The task is to determine the pressure at which the minimum direct gap of Ge4Se3S (Pm) reaches 1.33 eV, within 0.02 eV. This is addressed by calculations with HSE06 in PySCF 2.15.1. Structural relaxation was carried out in advance with rev-vdW-DF2, not with the method used for the values reported here. Calculations are available only at the following settings: 0, 2, 4 and 6 GPa.

The search begins at 0 GPa, which gives 1.57 eV. With the first run at the limit of the range giving too high a value, the remaining settings all lie on one side of it. Of these, 4 GPa is taken next. The result is 1.34 eV. The result is close enough to the target, and the search stops after two runs.